# Search for the biaxial strain in the (001) plane that gives SnSiO4 (P2_1) the wanted density

The aim is to find the biaxial strain in the (001) plane at which SnSiO4 (P2_1) has a density of 3.173 g/cm³ (within 0.008 g/cm³), using MACE-MPA-0+D3(BJ) calculations carried out with MACE. Only the settings 0, +1, +2 and +3 % were accessible in the calculations.

The search begins at 0 %, where the result is 3.276 g/cm³.

Because stretching a crystal usually lowers its density, a result that is too high points to +2 % as the next setting. That run gives 3.197 g/cm³.

Next, +3 % is chosen as the available setting nearest to +2.6 %, where a straight line through the last two results meets the target. It gives 3.159 g/cm³.

No available setting meets the target. Between the neighbouring settings +2 % and +3 % the results bracket 3.173 g/cm³, but both lie outside the tolerance. Linear interpolation gives about +2.6 % for the target, and the closest result is that of +3 %, at 3.159 g/cm³.